This search determines the biaxial strain in the (001) plane that gives MgZnS2 (P-4m2) a volume per atom of 21.41 Å³ within 0.02 Å³. Each run is a PBEsol calculation in SIESTA. Only the following settings can be computed: -0.75, 0, +0.75 and +1.5 %.

The search begins at 0 %, which gives 21.31 Å³.

The next run uses +0.75 % and gives 21.41 Å³. It was chosen because the value so far is too low and stretching a crystal usually gives it more volume.

With 21.41 Å³ at +0.75 %, the target is reached. In total, two runs were needed.